The target is an electron affinity of 6.15 eV for MoO2 (single layer), with a tolerance of 0.02 eV. The biaxial strain in its plane is varied between runs, each calculated with RPBE in GPAW. At settings other than 0, +1, +2 and +4 %, no runs could be done.

The search begins at 0 %, where the result is 5.68 eV. At the outermost setting the first result falls short of the target. The remaining candidates all lie on one side of it, so +2 % follows, with the result 5.93 eV.

By a linear estimate based on the last two runs, the target lies at about +3.8 %. The next run is therefore at +4 %, with the result 6.15 eV. Since this value satisfies the tolerance, the search terminates after three runs.